**Dependence of the mean nearest-neighbour distance of Ga2SeS (single layer) on biaxial strain in its plane, with a search for a set value**

Calculations with PBE in VASP 6.6.1 serve to establish the biaxial strain in its plane at which Ga2SeS (single layer) attains a mean nearest-neighbour distance of 2.4040 Å, within 0.0020 Å. The available runs are restricted to the settings 0, +1, +2 and +3 %.

A first calculation at 0 % gives 2.3947 Å. The last value was too low. Because stretching a crystal usually moves its atoms apart, the search continued at +2 %, where the value is 2.4153 Å.

A linear estimate from the last two runs places the target near +0.9 %. The closest setting available, +1 %, yields 2.4047 Å. The value is within the tolerance of the target, so the search stops here, after three runs in total.